## Bi2SbS3 (P-3m1): setting the change in volume per atom by pressure

At which pressure does the change in volume per atom of Bi2SbS3 (P-3m1) reach -2.94 %, within 0.10 %? We answer this with LDA calculations in GPAW. Runs are restricted to 0.5, 1, 1.5 and 2 GPa, and no other settings can be requested.

The search begins at 1 GPa, with a result of -1.50 %. Too high, but one run alone gives no direction. A second run at 1.5 GPa gives -2.20 %. The last two runs, joined by a straight line, point to about 2.03 GPa. The closest setting we can use is 2 GPa, giving -2.88 %. This matches the target of -2.94 % within tolerance. The search stops after three runs.